Of 11 copper-doped crystals, which reaches a substitution energy of -0.994 eV (tolerance 0.100 eV)? Each candidate is calculated in turn with r2SCAN in VASP.

Earlier calculations give the following distance to the site's neighbours for the candidates.

| candidate | crystal structure | defect | mean distance to neighbours (Å) |
|---|---|---|---|
| RuReB4 | P-6m2 | Cu-doped, cell of 24 atoms | 2.217 |
| TiNiSi4 | P4/mmm | Cu-doped, cell of 24 atoms | 2.392 |
| Mg2Zn4Se3S3 | P3m1 | Cu-doped, cell of 36 atoms | 2.362 |
| Ta2Al5Ag | P4/mmm | Cu-doped, cell of 32 atoms | 2.784 |
| AlCo | CsCl type | Cu-doped, cell of 32 atoms | 2.479 |
| ZnF2 | rutile | Cu-doped, cell of 24 atoms | 2.035 |
| LiGa2Ni | Heusler | Cu-doped, cell of 32 atoms | 2.585 |
| SiS2 | I-42d | Cu-doped, cell of 24 atoms | 2.213 |
| IrRu5 | R32 | Cu-doped, cell of 24 atoms | 2.675 |
| Cr2CoO4 | spinel | Cu-doped, cell of 28 atoms | 1.993 |
| Al7Co | P2/m | Cu-doped, cell of 32 atoms | 2.772 |

Among copper-doped crystals, those with a larger distance to the site's neighbours have mostly had a lower substitution energy in earlier results. The choice follows this trend.

Starting with Cu-doped RuReB4, the substitution energy comes out as 2.337 eV. Since the value is above the target, Cu-doped Ta2Al5Ag follows, with its larger distance to the site's neighbours of 2.784 Å. It gives -0.961 eV. This crystal is the one sought. Search complete.